Crystals of four elements: a search by formation energy

The question is which of 13 crystals of four elements has a formation energy of -2.946 eV/atom, to within 0.100 eV/atom. To answer it, we calculate the formation energy candidate by candidate, using LDA in SIESTA. Each candidate's mean nearest-neighbour distance is known from earlier calculations, as shown in this table:

```
candidate,structure,mean nearest-neighbour distance (Å)
SrNb2PbO6,Fm-3m,2.166
CaAg2GeO4,I-42m,1.956
ZnCdGeO4,Imma,1.964
Al4SiSnO10,Amm2,1.820
ZrSiGe2O8,Cmm2,1.846
BaNaZr2O6,P4/mmm,2.232
TaNbSiC,R3m,2.294
Al2GaInS6,P-3m1,2.389
CaMg2BiAs,P3m1,2.794
ZnCd3Te2S2,Cmm2,2.466
Si4Ge2SnC3,Imm2,2.023
AlGa2As2N,I-4m2,2.238
Al2GaAs2P,P3m1,2.401
```

Earlier results for crystals of four elements show that those with a larger mean nearest-neighbour distance mostly have a higher formation energy. We use this to guide our choice.

We begin with TaNbSiC, and the result is -0.487 eV/atom. That is too high, so next we try a crystal with a smaller mean nearest-neighbour distance: Al4SiSnO10, whose mean nearest-neighbour distance is 1.820 Å. It gives -3.008 eV/atom. That is the crystal we wanted. The search ends here.